Search over thickness of a film with (100) faces for GaAlN2 (P-4m2). Target electron affinity: 3.29 eV within 0.02 eV. Each run is a PBE0@PBE calculation in GPAW 26.7.0. The crystal structures were relaxed beforehand with PBEsol. The available settings are 4.7, 7.9, 11 and 14.1 Å. No others can be run.

Starting point: 7.9 Å. Result: 3.02 eV.

Below target. With one point the trend is unknown, so 11 Å is tried next. Result: 2.93 eV.

Wrong direction. Next: 4.7 Å, on the opposite side. Result: 3.29 eV.

The value is within the tolerance. The target was 3.29 eV. Runs made: three runs.